The target is a lattice parameter a of 2.9363 Å for Mg4Zn3O7 (R3m), within 0.0020 Å, and the variable to adjust is the pressure. Each run was a calculation with rigid-ion Morse in LAMMPS 22 Jul 2025. In practice, runs were possible at the following settings and no others: 0, 2, 4 and 8 GPa.

The first run, at 4 GPa, gives 2.9546 Å. It is known that pressure usually shortens the lattice parameters. As the result up to this point was too high, this pointed towards 8 GPa, which gave 2.9357 Å.

This is within the tolerance, so the search ended here. Interpolation between the runs places exactly 2.9363 Å at about 7.87 GPa.